Minimum optical phonon frequency of LaTaSi2O8 (I-4m2) versus pressure: search for a target value

For LaTaSi2O8 (I-4m2), the pressure giving a minimum optical phonon frequency of 61.8 cm⁻¹ (within 3.0 cm⁻¹) is determined by r2SCAN calculations in the unnamed plane-wave code. The available settings are limited to 0, 2.5, 5 and 7.5 GPa.

At 0 GPa, the first run yields 95.8 cm⁻¹.

With the value of the first run too high at the extreme setting, the search can proceed in one direction only. It continues with 2.5 GPa, giving 80.5 cm⁻¹.

A straight line through the last two runs reaches the target at about 5.6 GPa. The nearest available setting, 5 GPa, gives 61.3 cm⁻¹.

The result meets the target of 61.8 cm⁻¹ within tolerance, so the search stops here, after three runs.